The task is to pick from 13 crystals that contain oxygen one whose band gap is 0.986 eV, to within 0.100 eV. I run PBEsol calculations in GPAW 26.7.0 for one candidate after another. The table below shows the formation energy for every candidate, taken from earlier calculations.

| candidate | formation energy (eV/atom) |
|---|---|
| TaFeO4 (Cmm2) | −2.13 |
| TiNi2SnO6 (R3) | −1.65 |
| MoSeO4 (Cmmm) | −1.12 |
| Y4HfSi3O14 (R-3m) | −3.30 |
| Sr2ZrTiO6 (P4/mcc) | −3.29 |
| Ba3Mn2RhO9 (R3m) | −2.10 |
| HfNbO4 (Cmmm) | −2.99 |
| BaSrMn2O5 (Pmmm) | −2.20 |
| HfTiRu2O8 (P4mm) | −2.01 |
| Ca2SO (P4/mmm) | −2.34 |
| Ba3CaRu2O9 (P-3m1) | −2.16 |
| La3NbO7 (Cmcm) | −3.36 |
| LuTa3O9 (Pnma) | −3.04 |

In earlier results for crystals that contain oxygen, the band gap is mostly smaller when the formation energy is higher. This tells me which candidate to try. First I calculate Ca2SO: 2.221 eV. To bring the value down I need a higher formation energy, so I calculate TiNi2SnO6 (−1.65 eV/atom) and find 1.002 eV. The result is within the tolerance, so this is the crystal I wanted.